Which of 14 films with (11-20) faces has an electron affinity of 2.967 eV, within 0.100 eV? We calculate the electron affinity one candidate at a time with HSE06@PBE in GPAW 26.7.0. All structures come from a prior relaxation with r2SCAN.

The table below lists the band gap of each candidate from earlier calculations.

```
candidate          crystal structure             film  band gap (eV)
GaAlN2(11-20)                   P3m1            4.7 Å          2.792
MgPbSeS(11-20)                 P-6m2            7.9 Å          2.290
MgGeN2(11-20)                    R3m            8.0 Å          1.881
Mg3HgSe2S2(11-20)               P3m1            8.3 Å          2.951
CdHgS2(11-20)                    R3m            8.3 Å          1.975
SnPb2Te2Se(11-20)              P-3m1            8.9 Å          1.169
Rb2PdC2(11-20)                 P-3m1            8.0 Å          1.798
MgZnO2(11-20)                  P-6m2            3.5 Å          3.126
GaAgO2(11-20)                   R-3m            4.5 Å          2.107
Zn3Te2Se(11-20)                 P3m1            6.4 Å          2.524
MgCdSe2(11-20)                   R3m            6.5 Å          2.842
SiC(11-20)                  wurtzite  4.6 Å, H-capped          4.718
MgCd2Te2Se(11-20)               P3m1            6.7 Å          2.509
AlGaInAs3(11-20)                P3m1            6.2 Å          1.030
```

Earlier results for films with (11-20) faces suggest a rule of thumb. If the band gap is larger, the electron affinity is mostly smaller, and this steers the search.

1. The first candidate is AlGaInAs3(11-20), and its electron affinity comes out as 4.490 eV.
2. Too high, so we pick Zn3Te2Se(11-20), with a larger band gap of 2.524 eV, and get 3.396 eV.
3. A straight line through the last two results puts the target at a band gap of about 3.110 eV. Of the crystals left, MgZnO2(11-20) comes nearest, with 3.126 eV. It gives 3.031 eV.

So this crystal is the one we look for, found after three runs.